For Al2Ga2InAs5 (I-4m2) we set out to find the biaxial strain in the (001) plane at which its density reaches 4.609 g/cm³, within 0.006 g/cm³, by calculation with PBE+D3(BJ) in VASP. Our runs are restricted to 0, +1, +2 and +3 %, which means any answer must come from among these points.

At 0 %, the first calculation returned 4.740 g/cm³. Since stretching a crystal usually lowers its density, and the value found so far was too high, the search shifted to +2 %, where the result was 4.652 g/cm³. Following a straight line through the previous two results, we expected to meet the target at about +3.0 %. The closest available setting, +3 %, gave 4.611 g/cm³. The result matches the target of 4.609 g/cm³ within the tolerance, and with three runs made the search was finished.